Calculations with r2SCAN in VASP search 14 crystals that contain aluminium for an effective electron mass of 1.15 mₑ, within 0.04 mₑ. One candidate is calculated at a time. The following table shows the band gap for each candidate, taken from earlier calculations.

```
candidate            band gap (eV)
AlGa4Sb2As3 (Cm)               0.7
Sc6AlGa3N10 (Amm2)             0.8
Sr3AlAs3 (Cmce)                1.3
MgZrAl2O6 (R32)                4.4
ScAl3O6 (R3)                   5.7
Al3Ga3Sb4As2 (Pmm2)            0.4
Al6Sb3As2P (Pm)                1.0
AlF3 (R-3c)                    9.1
SrAl2SnO6 (R32)                1.2
La2ScAlSe6 (P4/mmm)            0.8
AlBP2 (P-4m2)                  0.9
Sc3Al3Ga2As8 (Cmm2)            1.0
Al4SbAsP2 (P-42m)              0.9
AlBN2 (R-3m)                   3.1
```

Among crystals that contain aluminium, a larger band gap mostly goes with a larger effective electron mass, according to earlier results. The search made use of this.

1. The first calculation, for Sc6AlGa3N10, gives 0.29 mₑ.
2. This lies below the target. A larger band gap is needed. MgZrAl2O6 has 4.4 eV and gives 0.75 mₑ.
3. This falls short of the target. ScAl3O6 is chosen next, since its band gap of 5.7 eV is larger. The result is 2.58 mₑ.

Of the values computed in three runs, the one for MgZrAl2O6 (0.75 mₑ) came closest. By those results and the search rule, the wanted crystal should have a band gap between 4.4 eV and 5.7 eV. No untried candidate falls there, so the search ends without a result.